I look among 11 crystals of space group I4/mmm for one with a density of 6.3 g/cm³ within 0.2 g/cm³, calculating each candidate in turn with LDA in SIESTA 5.4.2.

The table gives the known mean atomic mass of each candidate.

<table>
<tr><th>candidate</th><th>mean atomic mass (u)</th></tr>
<tr><td>Re2MoO9</td><td>51.03</td></tr>
<tr><td>In3Ag</td><td>113.08</td></tr>
<tr><td>Ni8Cu2Ag2SnSb3</td><td>81.02</td></tr>
<tr><td>Li2MgNb2O7</td><td>28.00</td></tr>
<tr><td>BaNi2As2</td><td>80.91</td></tr>
<tr><td>Li2Nb2PbO7</td><td>43.24</td></tr>
<tr><td>Li2PtH2</td><td>42.20</td></tr>
<tr><td>AlIn3</td><td>92.86</td></tr>
<tr><td>C</td><td>12.01</td></tr>
<tr><td>WAs2</td><td>111.23</td></tr>
<tr><td>VAl3</td><td>32.97</td></tr>
</table>

For crystals of space group I4/mmm, a higher mean atomic mass has mostly gone with a higher density in earlier results, and this guided my choice.

I start with WAs2, whose density comes out at 10.5 g/cm³.

Since the value is above the target, I choose Re2MoO9, whose mean atomic mass is lower at 51.03 u. Its result is 6.5 g/cm³.

So this crystal is the one I was looking for, found after two runs.